At what biaxial strain in the (10-10) plane does the minimum direct gap of BaAg2S2 (P-3m1) come to 0.76 eV, within 0.01 eV? This is settled by calculations with PBEsol in FLEUR. Calculations are available only at -3, -1.5, 0, +1.5 and +3 %.

The first run, at +3 %, gives 0.68 eV. The value from the first run, made at an extreme setting, lies below the target. With the search thus confined to one side, +1.5 % follows and gives 0.76 eV. The result meets the target of 0.76 eV within the tolerance, so the search stops here.